Calculations with HSE06@PBE in GPAW are used to find the strain along [11-20] under uniaxial stress at which BN (P6_3/mmc) has a minimum direct gap of 4.69 eV, within 0.01 eV. The crystal structures were relaxed beforehand with a different method, rev-vdW-DF2. The set of permitted settings is limited to 0, +1, +2 and +3 %.

Starting at +1 %, the run returns 4.77 eV. This is too high, and one run does not show which way to go. A second run at +3 % gives 4.68 eV. This is within the tolerance of the target, and the search ends after two runs.